## Search over strain along [001] under uniaxial stress for a chosen uniaxial stress of SiGe3Sn2N8 (Pm)

Target: a uniaxial stress of −3.31 GPa for SiGe3Sn2N8 (Pm), within 0.30 GPa. Setting varied: strain along [001] under uniaxial stress. Each run is calculated with PET-MAD-S 1.6 in UPET. The workflow accepts -2, -1, +1 and +2 % as settings and no others.

The search starts at −1 %, where the result is −1.59 GPa.

It is known that more stretching needs more tensile stress. As the value so far is too high, −2 % is the appropriate next setting. It yields −3.21 GPa. This is within the tolerance of the target, and the search ends after two runs.